At which pressure does the band gap of LiF (rock salt) hit 13.86 eV, within 0.04 eV? We find out by running G0W0@PBEsol calculations in VASP 6.6.1. Before these calculations, the structures were relaxed with a different method, PBEsol. For this study, runs are limited to 0, 1.5, 3, 4.5 and 6 GPa, with nothing in between.

At 4.5 GPa, the first result is 14.04 eV.

Since the result is too high and a single run gives no direction, we add a run at 3 GPa, which gives 13.86 eV.

The search ends here after two runs: 3 GPa gives 13.86 eV, within tolerance of the target of 13.86 eV.